Among 10 crystals that contain zinc, one with a band gap of 1.622 eV, within 0.100 eV, is sought. Calculations with optB88-vdW in CP2K are run one candidate at a time. Relaxation of the structures was done earlier, with PBE.

The following table lists the candidates with their mean atomic mass, known beforehand.

```json
[
  {"candidate": "ZnSiN2", "structure": "Pna2_1", "mean atomic mass (u)": 30.37},
  {"candidate": "Ba2ZnMoO6", "structure": "Fm-3m", "mean atomic mass (u)": 53.20},
  {"candidate": "Zn3Bi2", "structure": "Pn-3m", "mean atomic mass (u)": 122.82},
  {"candidate": "Zn2GeSnO6", "structure": "R3", "mean atomic mass (u)": 41.81},
  {"candidate": "ZnAg2SiSe4", "structure": "I-4", "mean atomic mass (u)": 78.14},
  {"candidate": "MgZn5O6", "structure": "P31m", "mean atomic mass (u)": 37.27},
  {"candidate": "TiZnO3", "structure": "R3c", "mean atomic mass (u)": 32.25},
  {"candidate": "ZnGeN2", "structure": "Pna2_1", "mean atomic mass (u)": 41.51},
  {"candidate": "LuZnAlC2", "structure": "P-4m2", "mean atomic mass (u)": 58.27},
  {"candidate": "MgZnSi2N4", "structure": "Pc", "mean atomic mass (u)": 25.24}
]
```

We choose candidates using a trend in earlier results for crystals that contain zinc. In these, the band gap is mostly smaller when the mean atomic mass is higher. Zn3Bi2 is the first candidate. It gives 0.000 eV. This is under the target. Next is LuZnAlC2, with a lower mean atomic mass of 58.27 u. The result is 0.675 eV. This is too low, so the next candidate has a lower mean atomic mass: TiZnO3, with 32.25 u. It gives 2.885 eV. A straight line through the last two points suggests a mean atomic mass of about 47.12 u. The candidate left that comes nearest is Zn2GeSnO6, with 41.81 u. It gives 1.640 eV. This crystal meets the target. The search took four runs.